Among 10 crystals of space group P2_1/m that contain oxygen, one with an electronic permittivity of 2.282 is sought. The tolerance is 0.080. Calculations use PBEsol in VASP and cover one candidate per run.

For each candidate, the minimum direct gap was calculated earlier. The table below collects these values.

```
candidate  minimum direct gap (eV)
LiClO3                         5.1
LuYO3                          4.4
KClO3                          5.4
BaTeO3                         2.5
KIO3                           3.0
NaClO3                         5.1
K2HBrO                         3.6
BaSO3                          4.3
TiSnO3                         2.1
BaSeO3                         3.7
```

Earlier results for crystals of space group P2_1/m that contain oxygen show a trend. Those with a larger minimum direct gap mostly have a lower electronic permittivity. This guides the choice of candidates. First, BaSO3 is tried. Its electronic permittivity is 3.231. The value lies above the target. So the next candidate should have a larger minimum direct gap. LiClO3 is chosen, at 5.1 eV. Its result is 2.479. A linear estimate from the last two results gives a minimum direct gap of about 5.3 eV. The closest remaining candidate is KClO3, with 5.4 eV. Its result is 2.313. Its value meets the target of 2.282 within the tolerance. The search stops with this crystal.